Which of 12 crystals of space group Cm that contain phosphorus has an estimated Vickers hardness of 4.8 GPa, within 0.1 GPa, is settled here by calculating the candidates one after another with PET-OMat-S in UPET. Listed in the following table is the formation energy of each candidate, as obtained in earlier calculations.

\begin{tabular}{lr}
\hline
candidate & formation energy (eV/atom) \\
\hline
Al4Ga4As3P5 & -0.472 \\
In4As2PN & -0.055 \\
Al4SbAsP2 & -0.435 \\
Al6Sb3As2P & -0.287 \\
Al5InAs5P & -0.451 \\
Al2Ga3SbAs3P & -0.330 \\
Al3Ga2InP6 & -0.477 \\
Al3Ga3As4P2 & -0.440 \\
In4SbAsP2 & -0.168 \\
Al2Ga3Sb3P2 & -0.252 \\
Ga4SbAsP2 & -0.291 \\
Al2AsP & -0.547 \\
\hline
\end{tabular}

Among crystals of space group Cm that contain phosphorus, a higher formation energy has mostly gone with a lower estimated Vickers hardness in earlier results, and the choice of candidates follows this.

For Al3Ga2InP6, the first candidate, the estimated Vickers hardness comes out as 6.6 GPa.

Too high a result points to a higher formation energy, and In4SbAsP2, at -0.168 eV/atom, is calculated next, yielding 3.8 GPa.

Linear estimation from the last two results gives a formation energy of about -0.278 eV/atom. Of the remaining crystals, Al6Sb3As2P, at -0.287 eV/atom, lies nearest, and it yields 4.8 GPa.

Here the tolerance is met, and this crystal is the one that was looked for.